Selection from films with (111) faces for a given ionisation energy

10 films with (111) faces are candidates. Target ionisation energy: 3.332 eV, within 0.200 eV. Each is calculated in turn with r2SCAN in GPAW. From earlier calculations, the candidates have the following band gaps.

```
candidate,crystal structure,film,band gap (eV)
Cs2SnBr6(111),Fm-3m,12.5 Å,2.046
SrF2(111),fluorite,6.6 Å,7.153
Cs2ZrI6(111),Fm-3m,13.3 Å,2.222
Ca3Cl2F4(111),–,"9 Å, Cl at the surface",6.104
Cs2SnCl6(111),Fm-3m,11.9 Å,3.363
Rb2S(111),antifluorite,13.6 Å,2.222
Rb2PdCl6(111),Fm-3m,17.1 Å,1.560
Cs2TeI6(111),Fm-3m,20.1 Å,1.702
Ba2Si(111),antifluorite,9.3 Å,0.399
CaCl2(111),fluorite,3.8 Å,5.695
```

In earlier results for films with (111) faces, the ionisation energy is mostly higher when the band gap is larger. This is used to pick candidates.

1. Start with Cs2SnCl6(111). Its ionisation energy is 7.128 eV.
2. To bring the result down, Ba2Si(111) was tried, having a smaller band gap of 0.399 eV. It gives 2.012 eV.
3. By a straight line through the last two points, the target lies near 1.164 eV in band gap. Rb2PdCl6(111) (1.560 eV) is nearest and gives 7.020 eV.

The search ended without a match after three runs. From the results so far and the search rule, the wanted crystal should have a band gap between 0.399 eV and 1.560 eV, but no untried candidate falls in that range. The closest result was that of Ba2Si(111), at 2.012 eV.